Using the unnamed code with r2SCAN+D3(BJ), we change the pressure for H2C3S2 (P2_1/c) until its lattice parameter b lies within 0.03 Å of 3.80 Å. The available settings are 0, 1.5, 3, 4.5 and 6 GPa, and no others.

Starting point: 0 GPa, giving 3.90 Å.

The current result is too high. Because pressure usually shortens the lattice parameters, the step goes to 3 GPa. It gives 3.65 Å.

From a straight line through the last two points, the target lies at about 1.2 GPa. At 1.5 GPa, the nearest available setting, the run gives 3.74 Å.

Neither 0 GPa nor 1.5 GPa, two neighbouring settings, gives a result within the tolerance, although 3.80 Å lies between their results. 1.5 GPa comes closest with 3.74 Å. The interpolated setting is about 0.9 GPa.